Matching a set ionisation energy within single layers

The target is an ionisation energy of 6.76 eV, with a tolerance of 0.06 eV, among 13 single layers. Each candidate is calculated in turn with SCAN in VASP. All structures were first relaxed with PBE+D3(BJ), and these relaxed structures were used here.

Earlier calculations give the band gap for every candidate, as listed here.

| candidate | band gap (eV) |
|---|---|
| MoSe2 | 1.653 |
| ZrHf2S6 | 1.463 |
| WS3 | 1.276 |
| Sb4Te3Se3 | 0.706 |
| BiSbTe2Se | 0.892 |
| As2Se3 | 0.954 |
| BiI3 | 2.738 |
| Sb2S3 | 1.518 |
| Sb2Se3 | 0.975 |
| InSe | 1.933 |
| MoS2 | 1.873 |
| ZrS2 | 1.422 |
| Bi2Te2Se | 1.047 |

Guided by earlier results for single layers, the search assumes that a larger band gap mostly means a higher ionisation energy.

For ZrHf2S6, the first candidate, the result is 6.69 eV. The result falls short of the target. Moving to a larger band gap, the next candidate is Sb2S3 (1.518 eV), which gives 6.30 eV. The result for Sb2S3 moved away from the target, against the rule of thumb, so band gap is not all that counts. The search goes on. Since the value is below the target, a candidate with a larger band gap is chosen: InSe, at 1.933 eV. Its result is 6.25 eV. This does not fit the rule of thumb: the result for InSe is further from the target, showing that band gap alone does not settle it. The search continues. Since the value is below the target, a candidate with a larger band gap is chosen: BiI3, at 2.738 eV. Its result is 6.71 eV. For BiI3, the result of 6.71 eV meets the target. In total, four runs were needed.